Calculations with PBE, performed in CP2K 2026.2, are used to locate the biaxial strain in the (0001) plane at which SiGe (R-3m) has a mean nearest-neighbour distance of 2.408 Å, within 0.002 Å. Within this study, a crystal can be computed at -2, -1, 0, +1 and +2 % only.

Starting at 0 % gives a value of 2.418 Å.

It is well established that stretching a crystal usually moves its atoms apart. As the current result was too high, the setting −1 % was the sensible next choice, and it returned 2.408 Å. The value is acceptably close to 2.408 Å, and no further runs are required.